I want to find the share of Ca replaced by Sr at which CaCdBr4 (single layer) has a band gap of 3.318 eV, within 0.007 eV. For this I use PBE in GPAW. My calculations are limited to the following settings: 0, 25, 50, 75 and 100 %.

My first calculation is at 50 %. It gives 3.250 eV. Too low, then. I do not yet know which way to move, so I try 25 %, which gives 3.301 eV.

I have not gone far enough yet, although the direction is right. At 0 % I get 3.318 eV. This is close enough to the target of 3.318 eV, and the search ends after three runs.